This section seeks the share of Y replaced by Lu for which Y2O3 (R-3c) attains a transverse speed of sound of 3.232 km/s, allowing a deviation of 0.030 km/s. The transverse speed of sound is calculated with MACE-MPA-0+D3(BJ) using MACE. Runs were possible at 0, 25, 50, 75 and 100 % only, and the discussion below is confined to these settings.

The search begins at 50 %, where the result is 3.089 km/s. This value is below the target, and a single run does not reveal in which direction the setting should change. A second calculation is therefore made at 0 %, giving 3.418 km/s.

A linear estimate based on the last two runs places the target near 28 %. The closest setting that can be used is 25 %, and there the result is 3.218 km/s. The result agrees with the target of 3.232 km/s to within the tolerance, so no further runs are required.